### TiN (rock salt): finding the biaxial strain in the (110) plane that gives the wanted in-plane stress

At what biaxial strain in the (110) plane does TiN (rock salt) get an in-plane stress of −4.4 GPa, within 0.8 GPa? Calculations with GFN1-xTB in tblite 0.8.0 answer that. Settings other than -2, -1, +1 and +2 % could not be run, so only those values are covered.

First try: +2 %, which gives 7.5 GPa. So far the result is too high, and more stretching needs more tensile stress. That points to +1 %, and running it gave 3.9 GPa. A straight line through the last two runs reaches the target at about −1.3 %. The nearest available setting is −1 %, which gives −4.0 GPa. At −1 %, with −4.0 GPa, the target of −4.4 GPa is met. In total it took three runs.

Here are all the runs described above, in the order I made them:

```
strain (%),in-plane stress (GPa)
2,7.5
1,3.9
-1,-4.0
```